At which biaxial strain in the (111) plane does the volume per atom of RuO4 (P-43n) come to 14.00 Å³, within 0.05 Å³? We answer this with r2SCAN+D3(BJ) calculations in VASP 6.6.1. At present, runs can be done only at -2.4, -1.2, 0, +1.2 and +2.4 %.

Starting at 0 % gives 14.51 Å³. So far the result is too high, and stretching a crystal usually gives it more volume. The search therefore moves to −2.4 %, giving 14.03 Å³. The target, 14.00 Å³, is met within tolerance. Search complete.